Candidates from 12 crystals of space group R3m that contain phosphorus are calculated one by one with PET-MAD-S 1.6+D3(BJ) in UPET 0.3.1 until one has a lattice parameter a of 3.49 Å within 0.02 Å. The table gives the known mean atomic mass of each candidate.

```
candidate    mean atomic mass (u)
AlBP2                       24.93
GaAlP2                      39.66
Al2Ga5As5P2                 59.94
SnPbAsP                    107.95
SnPbBiP                    141.47
SnPbP2                      96.96
Al2AsP                      39.96
Al3GaAsP3                   39.81
Al2PN                       24.74
Be2PI                       43.97
Al5AsP4                     33.37
AlGa3In3P7                  56.96
```

The choice uses the trend found earlier for crystals of space group R3m that contain phosphorus: a higher mean atomic mass mostly comes with a larger lattice parameter a. Be2PI comes first and gives 3.73 Å. A lower mean atomic mass should lower the result, so Al2PN (24.74 u) is calculated next, giving 3.42 Å. The straight line through the last two results reaches the target near a mean atomic mass of 29.08 u. The nearest candidate left is AlBP2 (24.93 u), with 3.49 Å. This is the crystal sought, and the search ends.